Among 12 crystals of the CsCl type, we look for one whose maximum zone-centre phonon frequency without LO shift is 110 cm⁻¹, give or take 9 cm⁻¹, using r2SCAN in the unnamed plane-wave code to calculate one candidate after another. Each candidate's volume per atom has been calculated before. The values are as follows.

| candidate | volume per atom (Å³) |
|---|---|
| HfRu | 16.87 |
| LiZr | 19.04 |
| AlNi | 11.74 |
| GdAg | 24.31 |
| NiPt | 12.92 |
| CoMo | 13.47 |
| CoNi | 10.96 |
| ThP | 22.51 |
| VCu | 12.63 |
| NiSn | 15.85 |
| ThSb | 28.85 |
| LiAg | 15.49 |

A pattern from earlier results for crystals of the CsCl type helps here: those whose volume per atom is larger mostly have a maximum zone-centre phonon frequency without LO shift that is lower. First up is VCu, which gives 201 cm⁻¹. The result is too high. Aiming lower, we pick a candidate with a larger volume per atom, namely LiZr with 19.04 Å³, and obtain 400 cm⁻¹. The result for LiZr moved away from the target, against the rule of thumb, so volume per atom is not all that counts. The search continues. Since the result is too high, the search turns to ThSb, whose volume per atom is larger at 28.85 Å³. Its result is 111 cm⁻¹. That is close enough to the target to end the search, after three runs, with this crystal.